For ScFeBi2O6 (R3), the mean nearest-neighbour distance depends on the shear strain between [11-20] and [0001]. The aim is to find the setting that gives 2.046 Å within a tolerance of 0.001 Å, and PBEsol calculations in the unnamed plane-wave code are used for this. Calculations can be carried out at the following settings only: 0, +2.25, +4.5 and +6.75 %.

At 0 %, the calculation yields 2.055 Å. The first run was made at the extreme setting, and the value obtained is too high. Only settings on one side remain, so +2.25 % is taken next. It gives 2.051 Å. If the last two points are joined by a straight line, the target is met at roughly +5.1 %. At +4.5 %, the nearest setting that can be used, the result is 2.045 Å. This is within the tolerance, and the search is ended.

For reference, every run is summarized below in the order of execution.

| strain (%) | mean nearest-neighbour distance (Å) |
|---|---|
| 0 | 2.055 |
| 2.25 | 2.051 |
| 4.5 | 2.045 |